## Finding the biaxial strain in the (001) plane for a target volume per atom in Nb2W2Mo (C2/m)

We look for the biaxial strain in the (001) plane at which Nb2W2Mo (C2/m) has a volume per atom of 15.93 Å³. A deviation of up to 0.02 Å³ is accepted. The calculations use PET-OMAD-S in UPET 0.3.1. The available settings are limited to -3, -2, -1 and 0 %.

A first calculation at 0 % yields 16.27 Å³. The current value is too high. From physics, stretching a crystal usually gives it more volume. The search therefore moves to -2 %. This run gives 16.02 Å³.

A linear estimate from the last two runs puts the target near -2.7 %. The closest setting that can be used is -3 %. The run there gives 15.92 Å³. This value is close enough to 15.93 Å³. The search ends after three runs.